This search went through 12 crystals that contain carbon to find one with a mean nearest-neighbour distance of 2.14 Å, within 0.02 Å, with the mean nearest-neighbour distance obtained for each candidate in turn from PBEsol calculations in VASP. The following table lists the mean atomic mass, already known for each candidate.

```
candidate,structure,mean atomic mass (u)
Zr2Hf4C5N,Cm,80.87
ZrTa2SiC2,P-3m1,84.21
HfTa2WC4,R3m,96.53
Hf4AlGaC2,P-6m2,104.34
Hf4Ta2NbC7,C2/m,89.49
Si5Ge4Pb3C4,Pm,68.79
Co3NiC2,Pm,43.25
Cr2MoCN2,Amm2,39.99
Nb3CS2,P-3m1,59.14
Si3Pb2C5,R3m,55.87
HfTi2C2N,I4mm,52.04
Hf6Ta2Si2GeC,C2,131.14
```

Previous results for crystals that contain carbon pointed to a larger mean nearest-neighbour distance in those with a higher mean atomic mass, and this served as the guide for the search.

The first candidate was Co3NiC2, whose mean nearest-neighbour distance came out at 1.87 Å. The value fell short of the target, so the search turned to a crystal with a higher mean atomic mass, Zr2Hf4C5N at 80.87 u. The result was 2.29 Å. A linear estimate from the last two results placed the target near a mean atomic mass of 67.43 u. The closest remaining candidate was Si5Ge4Pb3C4 (68.79 u), which gave 2.13 Å. That result matched 2.14 Å within the tolerance, so the search stopped after three runs.